Which of 12 films with (110) faces has a surface energy of 0.596 J/m², within 0.100 J/m²? We calculate the surface energy one candidate at a time with PBE in VASP.

Earlier work has given us the mean nearest-neighbour distance for all candidates, shown in the following table.

```
candidate        crystal structure    film  mean nearest-neighbour distance (Å)
BN(110)                zinc blende   9.0 Å                                1.527
Al2CoPtRu2(110)               P4mm   6.2 Å                                2.499
Na3Sb(110)                   Fm-3m   8.0 Å                                3.127
Ni2AuSn(110)               Heusler   4.4 Å                                2.621
Fe4Ni3(110)                   C2/m   3.9 Å                                2.328
PbS(110)                 rock salt   6.4 Å                                2.921
HfSiO4(110)               I4_1/amd   4.7 Å                                1.736
Hf6C5(110)                    C2/m   4.7 Å                                2.158
MgAu(110)                CsCl type   4.7 Å                                2.800
CaLi2Si(110)                P4/mmm  10.0 Å                                2.717
Ni(110)                        fcc  11.2 Å                                2.429
HfN(110)                 rock salt  14.5 Å                                2.217
```

Earlier results for films with (110) faces show that those with a larger mean nearest-neighbour distance mostly have a lower surface energy. We use this to guide the choice.

The search begins with MgAu(110), which gives 0.806 J/m².

With the result above the target, the next choice is PbS(110), which has a larger mean nearest-neighbour distance of 2.921 Å. Its result is 0.567 J/m².

That lies close enough to 0.596 J/m², so this is the crystal the search was meant to find.